Task: find the shear strain between [110] and [001] at which the minimum direct gap of ZnS (zinc blende) reaches 3.30 eV, within 0.01 eV. We answer this with HSE06@PBE calculations in GPAW. The structures used here come from an earlier relaxation with PBEsol, which is another method. Only the settings 0, +1.5, +3 and +4.5 % can be used for the runs.

We start at 0 %. The result is 3.40 eV. The first run used the setting at one end of the range, and its value is too high. Only settings on one side are left. The next run uses +1.5 %. It gives 3.35 eV. A linear estimate from the last two runs gives about +3.0 %. The nearest setting available is +3 %. There we get 3.30 eV. We are close enough to 3.30 eV now, so we stop. In total we made three runs.